Here we go through 11 sheets that contain selenium, calculating the effective electron mass of one at a time with r2SCAN in VASP 6.6.1, until one reaches 0.369 mₑ within 0.020 mₑ. We took the structures as relaxed with PBE+D3(BJ) and did not relax them again.

Here are the minimum direct gaps of the candidates, from calculations done before.

| candidate | form | minimum direct gap (eV) |
|---|---|---|
| HfSeS | 3 layers | 1.84 |
| MgIn2Se4 | single layer | 1.28 |
| Zr2Hf2Se3S5 | single layer | 1.01 |
| MoSe2 | single layer | 1.66 |
| Mo2SeS3 | single layer | 1.81 |
| WMoSe4 | 2 layers | 1.45 |
| SnSe2 | 4 layers | 1.16 |
| SnSeS | single layer | 1.69 |
| As2Se3 | 3 layers | 1.39 |
| Bi2Sb4Te6Se3 | 2 layers | 0.64 |
| ZrSe2 | 4 layers | 1.33 |

Among sheets that contain selenium, a larger minimum direct gap has in earlier results mostly gone with a larger effective electron mass, and we use this to pick the next candidate.

1. The search begins with MoSe2. Its calculated effective electron mass is 0.559 mₑ.
2. Too high, so we pick a smaller minimum direct gap. For MgIn2Se4, with 1.28 eV, we get 0.188 mₑ.
3. Linear estimation from the last two results points to a minimum direct gap of about 1.47 eV. Next is WMoSe4, closest at 1.45 eV, giving 0.673 mₑ.
4. A straight line through the last two results puts the target at a minimum direct gap of about 1.34 eV. Of the crystals left, ZrSe2 comes nearest, at 1.33 eV, and gives 0.381 mₑ.

This crystal meets the target of 0.369 mₑ, so the search stops after four runs.